**AlNi (CsCl type): finding the pressure that gives the wanted maximum zone-centre phonon frequency without LO shift**

We calculate the maximum zone-centre phonon frequency without LO shift of AlNi (CsCl type) with PBEsol in VASP 6.6.1 at several values of the pressure, and stop when it reaches 320 cm⁻¹ within 1 cm⁻¹. At present the workflow accepts just the settings 0, 2.5, 5 and 7.5 GPa.

At 0 GPa, the first calculation yields 303 cm⁻¹.

Because the first run starts at the end of the available range and falls short of the target, the search continues only on the remaining side. Setting 5 GPa follows and yields 320 cm⁻¹. The result matches 320 cm⁻¹ within the tolerance, and the search stops after two runs.